Screening crystals of four elements by minimum direct gap

One of 15 crystals of four elements is to be found whose minimum direct gap is 3.9 eV, to within 0.1 eV. RPBE calculations in SIESTA treat one candidate at a time. The crystal structures were relaxed beforehand with PBE.

Each candidate's mean atomic mass, known in advance, is given below.

| candidate | structure | mean atomic mass (u) |
|---|---|---|
| YTaSi2O8 | I-4 | 38 |
| ScNbPb2O6 | Amm2 | 65 |
| AlGa5In2N8 | P3m1 | 45 |
| Li16Ta2N8O | R-3 | 22 |
| Ba2SrHf3O9 | P4/mmm | 69 |
| SrSn2PbO6 | I-42m | 63 |
| BaSr2P2O8 | R-3m | 39 |
| BaHfAl2O6 | Imm2 | 47 |
| ScPb2BiO6 | Imm2 | 76 |
| ScNbSi2O8 | I-4m2 | 27 |
| BeCdHgTe3 | P3m1 | 117 |
| Sr2ZrSnO6 | P4/mmm | 48 |
| NaLiI6O16 | P-4 | 44 |
| Al2In2AsP3 | R3m | 56 |
| ZrHfSi2O8 | Pm | 38 |

Earlier results for crystals of four elements show that those with a higher mean atomic mass mostly have a smaller minimum direct gap. This guides the choice.

First candidate: BaSr2P2O8, with 5.6 eV. Since the value is too high, the next candidate has a higher mean atomic mass: Ba2SrHf3O9, with 69 u. Result: 3.9 eV. That is the crystal we were looking for, found after two runs.